One candidate at a time, MACE-MPA-0 calculations in MACE 0.3.16 give the mean nearest-neighbour distance of 13 crystals of space group P3m1 that contain nitrogen, until one reaches 2.31 Å within 0.02 Å. The candidates and their known mean atomic masses are as follows.

```
candidate   mean atomic mass (u)
GaIn2N3                       57
Ti2NbW3N6                     69
AlGa4InN6                     42
Ta2Nb3CN4                     71
Al5Ga5C6N2                    32
AlIn3Sb3N                     94
HgSiAsN                       79
Li3Ag3AsN                     54
Sc2AlN3                       26
ZrHfCN                        74
Ga5InN6                       46
Hf2NbC2N                      81
GaIn5As5N                     86
```

Within crystals of space group P3m1 that contain nitrogen, earlier results link a higher mean atomic mass to a larger mean nearest-neighbour distance in most cases. This points the search to the next candidate.

Starting with GaIn5As5N, we obtain a mean nearest-neighbour distance of 2.53 Å. Since the value exceeds the target, Ti2NbW3N6 follows, with a lower mean atomic mass of 69 u. It yields 2.17 Å. The last two results, joined by a straight line, reach the target at a mean atomic mass of about 76 u. Next comes ZrHfCN, the closest left at 74 u, which gives 2.30 Å. This result lies within the tolerance, which identifies the crystal being searched for.